For ZrTi2SnS8 (single layer), at which biaxial strain in its plane does the ionisation energy come to 6.445 eV within 0.010 eV? This is settled by PBEsol+SOC calculations in GPAW 26.7.0. Before these calculations, all structures were relaxed with PBEsol. We can run at 0, +1, +2 and +4 % and at no other settings.

A first calculation at 0 % comes out at 6.149 eV.
As the opening run used the end-most setting and the result was too low, the search can only go one way from here. +2 % gave 6.310 eV.
Drawing a straight line through the last two points puts the target near +3.7 %. We run the nearest available setting, +4 %, and get 6.441 eV.
Inside the tolerance, so no further runs are needed. Three runs in all.

The runs above are tabulated here in the sequence they were done.

```json
[
  {"strain (%)": 0, "ionisation energy (eV)": 6.149},
  {"strain (%)": 2, "ionisation energy (eV)": 6.310},
  {"strain (%)": 4, "ionisation energy (eV)": 6.441}
]
```